Which of the 11 crystals that contain yttrium reaches a band gap of 1.032 eV, within 0.200 eV? We answer this by calculating candidates one at a time with LDA in GPAW. The crystal structures were relaxed beforehand with PBEsol, a different method from the one used for these values. Below is the mean atomic mass of each candidate, which is available before any of the new calculations.

| candidate | mean atomic mass (u) |
|---|---|
| Cs6Y2ScAs3Se3 (P-62m) | 98.8 |
| YSc3Al2N6 (Cm) | 30.1 |
| YScInN3 (I4mm) | 48.5 |
| Y2NiSiS6 (P4/mmm) | 45.7 |
| RbYSO (Pmm2) | 55.6 |
| YAl3O6 (R3) | 26.6 |
| YScF6 (Fm-3m) | 31.0 |
| Y2AlGaN4 (Cm) | 41.3 |
| Y6AlGaCd2S14 (P3) | 54.3 |
| YCo3Ir2 (P6/mmm) | 108.4 |
| YAgTeS (R3m) | 89.1 |

A useful guide comes from earlier results for crystals that contain yttrium: where the mean atomic mass is higher, the band gap is mostly smaller.

1. Our first calculation was for Y6AlGaCd2S14. Its band gap is 2.029 eV.
2. The result is above the target, which points to a crystal with a higher mean atomic mass. Next is RbYSO (55.6 u), giving 1.058 eV.

That matches the target of 1.032 eV within the tolerance, and the search ends after two runs.